Here the aim was a formation energy of -2.834 eV/atom, within 0.100 eV/atom, among 15 crystals that contain barium. Each candidate was calculated in turn at the SevenNet-l3i5 level in SevenNet.

The volume per atom of each candidate, known from earlier calculations, is listed in the following table.

```
candidate            volume per atom (Å³)
Ba3LaSi8 (Cmmm)                     24.36
Ba2HfO4 (I4/mmm)                    17.12
BaNaLaTeO6 (F-43m)                  14.16
BaSrCrBiSe6 (F-43m)                 29.21
Ba2SrNb3O9 (P4/mmm)                 14.13
Ba2ScBiO6 (P4/mmm)                  15.54
BaCu2As2 (I4/mmm)                   20.96
Ba2SrTi3O9 (Amm2)                   13.14
BaSrTiSnO6 (Pmm2)                   13.63
BaFe2AsP (I4mm)                     19.09
Ba3Ti2PbO9 (Amm2)                   14.25
RbBaFe4As4 (Cmmm)                   20.30
BaAl4Si3 (P4/mmm)                   21.63
Ba3Ti2SnO9 (Cmmm)                   13.64
Ba2AlSbO6 (P4/mmm)                  13.30
```

Guided by earlier results for crystals that contain barium, candidates were chosen on the basis that a larger volume per atom mostly goes with a higher formation energy among them.

The first candidate, BaSrCrBiSe6, gives a formation energy of -0.826 eV/atom. With the value above the target, we turned to RbBaFe4As4, whose volume per atom is smaller at 20.30 Å³, giving -0.449 eV/atom. Moving away from the target, the result of RbBaFe4As4 shows that the volume per atom is not the only relevant factor. We continued with further candidates. Being too high, the value calls for a smaller volume per atom. For Ba2SrTi3O9, with 13.14 Å³, the result is -3.107 eV/atom. From the last two results, a straight line meets the target at a volume per atom of roughly 13.88 Å³. Among those left, Ba3Ti2SnO9 is nearest with 13.64 Å³, and its result is -2.785 eV/atom. No other candidates were needed, because this crystal meets the target of -2.834 eV/atom within the tolerance.